Which of these 8 crystals that contain cobalt has a density of 8.474 g/cm³, to within 0.200 g/cm³? To find out, we calculate the density for one candidate at a time, using EAM in LAMMPS.

The table below lists the mean atomic mass of each candidate, which is already known:

```
candidate           mean atomic mass (u)
FeCo3 (P-3m1)                         58
Co2NiCu (P4/mmm)                      60
Fe3Co2Cu7 (P-4m2)                     61
Fe2CoPt (Cmcm)                        91
Co2NiPt5 (I4/mmm)                    144
FeCo3Ni3Pd (P4mm)                     64
Fe3CoNi4Pt4 (Pmm2)                   103
Fe3CoNiPd (Amm2)                      65
```

Let us use what is already known about crystals that contain cobalt. For these crystals, earlier results show that a higher mean atomic mass mostly comes with a higher density, and this helps us decide which candidate to try.

We start with Co2NiCu, whose density comes out as 8.876 g/cm³. Since the value exceeds the target, the next candidate should have a lower mean atomic mass. The calculation for FeCo3, whose mean atomic mass is 58 u, gives 8.618 g/cm³. Because this result is within the tolerance, this crystal is the one we were looking for.